The pressure that gives Ga2InBN4 (Cm) a chosen mean nearest-neighbour distance

Task: find the pressure at which the mean nearest-neighbour distance of Ga2InBN4 (Cm) reaches 1.7604 Å, within 0.0020 Å. Calculations with PBEsol in VASP answer this. Runs are possible only at 0, 5, 10 and 20 GPa.

Run one: 0 GPa, giving 1.7735 Å.

Because pressure usually brings the atoms closer together, a value that is too high calls for a move toward 5 GPa. There the result is 1.7617 Å. Here the search ends, since the result is within the tolerance.